This section describes a search among 9 crystals that contain arsenic for a shear modulus of 24 GPa, with a tolerance of 3 GPa. Calculations are performed with r2SCAN in VASP, one candidate at a time. Earlier calculations provide the mean nearest-neighbour distance for each candidate. These values are collected below.

```
candidate  structure  mean nearest-neighbour distance (Å)
In4Sb3As       P-43m                                 2.74
Be6BiAsP2       Fmm2                                 2.27
InAs            Pa-3                                 2.62
B2AsP          P-4m2                                 2.00
AlGa4As5         I-4                                 2.45
In3As2P        I-4m2                                 2.61
PtAs       NiAs type                                 2.62
MgAs2O6      P-42_1m                                 1.78
Al2SbAs          R3m                                 2.52
```

Earlier results for crystals that contain arsenic show that those with a larger mean nearest-neighbour distance mostly have a lower shear modulus. This is used to guide the choice of candidates. The first candidate is Be6BiAsP2, for which a shear modulus of 60 GPa is obtained. A larger mean nearest-neighbour distance is sought in the next candidate because the last result lies above the target. This leads to In3As2P, with 2.61 Å, which gives 31 GPa. A linear estimate from the last two results places the target near a mean nearest-neighbour distance of 2.69 Å. The closest remaining candidate is In4Sb3As, at 2.74 Å, which yields 23 GPa. With this result inside the tolerance, the crystal is identified as the one sought, after three runs.